Task: among 8 crystals that contain arsenic, find one with a minimum direct gap of 1.46 eV, within 0.05 eV. Method: LDA. Program: PySCF 2.15.1. One candidate per run. These calculations start from structures relaxed with another method, PBE. Known mean atomic mass of the candidates:

```
candidate	structure	mean atomic mass (u)
BAs	zinc blende	43
AlGa2AsP2	P3m1	51
AlAs	zinc blende	51
AlGa2As3	P3m1	65
AlInAs2	R3m	73
Al4As3P	Amm2	45
TaAsO4	Cmmm	53
Al3GaSbAs2P	Amm2	57
```

For crystals that contain arsenic, earlier results link mean atomic mass and minimum direct gap. A higher mean atomic mass mostly comes with a smaller minimum direct gap. The choice below follows this.

The search starts with Al3GaSbAs2P. Result: 0.58 eV. Too low. So the next candidate has a lower mean atomic mass. This is AlAs, at 51 u. Result: 1.67 eV. The last result is too high, so the search moves to a higher mean atomic mass. TaAsO4 (53 u) gives 1.46 eV. This is the crystal we were looking for. No further candidate is needed.